It is to be found which of 16 crystals that contain nitrogen reaches a density of states near the Fermi level of 0.17 states/eV per atom to within 0.02 states/eV per atom. For this, PBEsol calculations in VASP 6.6.1 are run on one candidate at a time. The following table lists the volume per atom of the candidates, taken from earlier calculations.

| candidate | volume per atom (Å³) |
|---|---|
| Zr5CN4 (R-3m) | 12.009 |
| Zr2TiN3 (P-3m1) | 10.990 |
| TaRuN (P4/nmm) | 11.792 |
| VRuCN (P6_3mc) | 9.270 |
| Zr3NbN4 (Cmmm) | 11.452 |
| Ta3VC2N2 (P3m1) | 10.452 |
| Zr2Hf2NbN5 (Cm) | 11.351 |
| TaNb2CN2 (P-6m2) | 10.841 |
| CeHfN2 (P4/mmm) | 13.393 |
| Ga2InAsN2 (Imm2) | 15.929 |
| Al2Ga2SbN3 (Cm) | 16.705 |
| LiAg2BN2 (I4/mmm) | 13.626 |
| Hf3SiN4 (Pm-3m) | 11.213 |
| TiNb2CN2 (I4/mmm) | 10.372 |
| AlBSbN (P3m1) | 14.463 |
| AlIn2As2N (Imm2) | 21.047 |

The selection is guided by a trend seen in earlier results for crystals that contain nitrogen: where the volume per atom is larger, the density of states near the Fermi level is mostly lower.

A first calculation was made for Zr2Hf2NbN5, giving 0.27 states/eV per atom. Since the result was too high, CeHfN2 was chosen next for its larger volume per atom of 13.393 Å³. A value of 0.69 states/eV per atom was obtained. Contrary to the rule of thumb, CeHfN2 gave a value further from the target, which shows that the volume per atom does not decide the matter alone. The search was then continued. Since the result was too high, AlIn2As2N was chosen next for its larger volume per atom of 21.047 Å³. A value of 0.09 states/eV per atom was obtained. To bring the result up, a candidate with a smaller volume per atom is needed. The next calculation is for Al2Ga2SbN3, with a volume per atom of 16.705 Å³, and gives 0.17 states/eV per atom. With this result, the crystal sought is identified, and the search is stopped.